### On the minimum direct gap of crystals of space group P-42m and the search for a target value

To identify which of 15 crystals of space group P-42m has a minimum direct gap of 2.04 eV within 0.09 eV, we compute the minimum direct gap of individual candidates sequentially with PBEsol in Quantum ESPRESSO.

For each candidate, the formation energy has been determined in earlier calculations. These values are collected below.

| candidate | formation energy (eV/atom) |
|---|---|
| Sc6AlInN8 | -1.453 |
| Ag8SO3 | -0.028 |
| Al2InBN4 | -0.791 |
| YAl2GaN4 | -1.128 |
| YAlGa2N4 | -0.908 |
| ZnGa6SiN8 | -0.635 |
| ScGaIn2N4 | -0.560 |
| ScAl2GaN4 | -1.250 |
| Y2ScAlN4 | -1.451 |
| ScGaB2N4 | -0.764 |
| Al2Ga5InN8 | -0.728 |
| ScIn6BN8 | -0.269 |
| Sc3In5N8 | -0.662 |
| B4As2PN | -0.044 |
| AlGa6InN8 | -0.622 |

As earlier results for crystals of space group P-42m show, candidates whose formation energy is higher usually have a minimum direct gap that is smaller. The search is steered by this trend.

1. Calculation of the minimum direct gap of Ag8SO3, the first candidate, gives 0.21 eV.
2. The result being too low, the search proceeds to YAlGa2N4, whose formation energy of -0.908 eV/atom is lower. It returns 2.18 eV.
3. A linear estimate places the target at a formation energy of about -0.845 eV/atom. Among the candidates still available, Al2InBN4 (-0.791 eV/atom) lies nearest and returns 2.00 eV.

Its result meets the target of 2.04 eV, so this is the crystal that was looked for.